Among 11 crystals of three elements, one with a bulk modulus of 132.53 GPa, within 9.00 GPa, was sought. Candidates were calculated one after another with PET-OMAD-S, using UPET.

The following table lists the volume per atom of every candidate, as obtained in earlier calculations.

```
candidate          volume per atom (Å³)
Ti4Si3Ge (P2/m)                   14.46
Rb4I3Br (Pm-3m)                   46.58
Ta4VC5 (R-3m)                     10.51
ZrInAu2 (Heusler)                 18.92
AlIn3As4 (P-43m)                  26.80
Mg3CdTe4 (P-43m)                  33.55
In5P3N2 (Imm2)                    20.85
Na8SeO3 (Pm-3m)                   17.04
Hf3CN2 (P-3m1)                    11.67
ScAlBi2 (R-3m)                    25.96
La2YS3 (Immm)                     23.05
```

The choice of candidates followed earlier results for crystals of three elements, in which a larger volume per atom mostly came with a lower bulk modulus.

The search began with In5P3N2, which gave 81.23 GPa.

Too low. The search moved to a smaller volume per atom and chose Ti4Si3Ge, at 14.46 Å³, which gave 126.64 GPa.

The search ended here, since this was the crystal that had been sought.